The question is this. At which biaxial strain in the (010) plane does the minimum direct gap of TaGaO4 (Cmc2_1) reach 4.538 eV, within 0.020 eV? We answer it with calculations using GLLB-SC in GPAW 26.7.0. The atomic positions and cell shapes had already been relaxed with PBE. The present calculations start from those structures. The choice is restricted. Runs are possible at -2, -1, 0, +1 and +2 %, and not at values in between.

The search begins at +2 %, and this run gives 4.617 eV.

The first setting tried was the outermost one available. The value it produced was too high. Only one direction is left open. The next run uses +1 % and returns 4.548 eV.

That value is near enough to the target, so we stop after two runs.